Among 15 crystals that contain aluminium, we seek an effective hole mass of 0.29 mₑ, within 0.03 mₑ. Each trial is one r2SCAN calculation in VASP 6.6.1.

From earlier calculations, the candidates have the following values of band gap.

| candidate | structure | band gap (eV) |
|---|---|---|
| Sc4AlIn3N8 | Pm | 1.554 |
| Al2GaBiAs2 | I-4m2 | 0.705 |
| Al2InBP4 | Cm | 0.750 |
| Mg3Al2N4 | C2/c | 3.486 |
| Al3Ga3SbAs5 | Cm | 0.920 |
| AlGaCdTe4 | I-4 | 1.859 |
| Al4SbAs2P | I-4 | 1.393 |
| Sc3AlIn2N6 | P2/m | 1.393 |
| Al5GaAs3P2N | Cm | 0.419 |
| Al4InSb5 | Cm | 1.359 |
| Sc6Al3Ga2InN12 | P-1 | 1.667 |
| AlGa2In2As3P2 | Cm | 1.049 |
| Al5GaN6 | Amm2 | 3.425 |
| AlGa3Sb4 | P3m1 | 0.427 |
| LaLuScAlO6 | R3 | 4.419 |

Guide: in earlier results for crystals that contain aluminium, the effective hole mass is mostly larger where the band gap is larger.

1. We start with Mg3Al2N4: 0.81 mₑ.
2. To bring the value down, we choose a smaller band gap. Sc6Al3Ga2InN12 has 1.667 eV and gives 0.65 mₑ.
3. The result is above the target, so we move to a smaller band gap and take Al5GaAs3P2N, at 0.419 eV. Result: 0.30 mₑ.

This is the one looked for. It agrees with 0.29 mₑ within the tolerance.